To identify, among 15 crystals that contain oxygen, a crystal with a volume per atom of 15.2 Å³ to within 0.2 Å³, PBE+U calculations in VASP are carried out for one candidate after another.

The mean atomic mass is already known for every candidate and is listed in the following table.

```json
[
  {"candidate": "Ba4Cr2Co2O9", "structure": "Fmm2", "mean atomic mass (u)": 54},
  {"candidate": "CrCuO3", "structure": "Cc", "mean atomic mass (u)": 33},
  {"candidate": "Sr2CoBi2O6", "structure": "Cmmm", "mean atomic mass (u)": 68},
  {"candidate": "Cr4PbO8", "structure": "R-3m", "mean atomic mass (u)": 42},
  {"candidate": "Mg2VAg3O6", "structure": "Fddd", "mean atomic mass (u)": 43},
  {"candidate": "Ba5SrMn6O18", "structure": "P-6m2", "mean atomic mass (u)": 46},
  {"candidate": "SrEuZr2O6", "structure": "Cmmm", "mean atomic mass (u)": 52},
  {"candidate": "Fe6PtO8", "structure": "C2/m", "mean atomic mass (u)": 44},
  {"candidate": "LiV3Zn2O8", "structure": "C2/m", "mean atomic mass (u)": 30},
  {"candidate": "SrLaVO4", "structure": "Aem2", "mean atomic mass (u)": 49},
  {"candidate": "MnGaAgO4", "structure": "Cmcm", "mean atomic mass (u)": 42},
  {"candidate": "VTlGe3O9", "structure": "P-6c2", "mean atomic mass (u)": 44},
  {"candidate": "Na8Fe5O10", "structure": "Cm", "mean atomic mass (u)": 27},
  {"candidate": "V4HgO10", "structure": "C2/m", "mean atomic mass (u)": 38},
  {"candidate": "Fe2HgN2O8", "structure": "Fddd", "mean atomic mass (u)": 36}
]
```

Among crystals that contain oxygen, a higher mean atomic mass has generally gone together with a larger volume per atom in earlier results. The search makes use of this. The calculation for SrLaVO4, the first candidate, yields 14.1 Å³. To raise the result, a candidate with a higher mean atomic mass is needed, and Ba4Cr2Co2O9 (54 u) is calculated next, giving 15.3 Å³. The result agrees with the target of 15.2 Å³ to within the tolerance, so this crystal is the one required.